Using VASP 6.6.1 with rVV10, I went through 9 crystals that contain rhenium one at a time to find one with a net spin moment per atom of 0.071 μB, within 0.007 μB. We already have the volume per atom for all candidates from earlier calculations:

```
candidate          volume per atom (Å³)
Re2SeS3 (P3m1)                     19.1
Re2TeSeS2 (P3m1)                   21.2
ReSnSeS3 (P3m1)                    22.1
Ti3ReTeS7 (P3m1)                   20.0
ReTeSe (P-3m1)                     24.4
ReMoSe4 (P-6m2)                    21.5
Re2TeS3 (P3m1)                     20.3
ReSnSe2S2 (P-3m1)                  22.5
ReTe2 (Pa-3)                       24.6
```

Earlier results for crystals that contain rhenium show that those with a larger volume per atom mostly have a larger net spin moment per atom as well. That guides which candidate to try.

First candidate: Re2SeS3. Its net spin moment per atom comes out at 0.052 μB. Too low. Going to a larger volume per atom, I picked Ti3ReTeS7 (20.0 Å³), which gives 0.020 μB. Against the rule of thumb, Ti3ReTeS7 moved away from the target. Volume per atom is a guide, not the whole story. To raise the value, the next candidate is Re2TeSeS2, with a larger volume per atom of 21.2 Å³. Its result is 0.073 μB. So this crystal is the one, and no further candidates need checking.